### Matching a required maximum zone-centre phonon frequency without LO shift within a set of crystals of space group P-6m2 that contain silicon

A maximum zone-centre phonon frequency without LO shift of 272.8 cm⁻¹, with a tolerance of 10.0 cm⁻¹, is to be found among 11 crystals of space group P-6m2 that contain silicon. Each candidate is calculated separately with PBEsol in the unnamed code. From earlier calculations, volume per atom is available for every candidate and is given in the table below.

| candidate | volume per atom (Å³) |
|---|---|
| Mo2SiC | 12.280 |
| W2SiC | 12.410 |
| Nb4AlSiN2 | 13.487 |
| TaNi6Si4 | 11.657 |
| Ti12In2SiSn | 16.830 |
| SrCdSi | 26.143 |
| Pd2Ru2SiGe | 13.700 |
| SiCO4 | 13.372 |
| TaWSi2 | 15.150 |
| Pd4SiGe | 14.229 |
| Mo2SiP | 14.328 |

Previous results on crystals of space group P-6m2 that contain silicon were used as a guide. For these, a larger volume per atom has mostly been accompanied by a lower maximum zone-centre phonon frequency without LO shift.

Starting with Mo2SiC, a value of 609.4 cm⁻¹ is found. Too high a value is obtained, so the search moves to a larger volume per atom. Ti12In2SiSn, at 16.830 Å³, gives 281.2 cm⁻¹. With the target of 272.8 cm⁻¹ matched within tolerance, the search ends at this crystal after two runs.